The question here is at which biaxial strain in the (111) plane the strain normal to the plane of Al3GaP4 (P-43m) reaches 0.82 %, within 0.08 %. I answered it with GFN1-xTB calculations in tblite. I should say that runs are possible at -1.6, -0.8, +0.8 and +1.6 % and at nothing in between.

The first setting tried was +1.6 %, and it gave −0.84 %. The value so far is too low. Since a crystal that is stretched in a plane usually gets thinner across it, the next setting belongs on the side that corrects this, so I tried +0.8 %, which gives −0.42 %.

Drawing a straight line through the last two results puts the target at roughly −1.56 %. The closest setting I could use was −1.6 %, and it gave 0.84 %. This result is close enough to 0.82 %, so no further runs are needed. The search took three runs in total.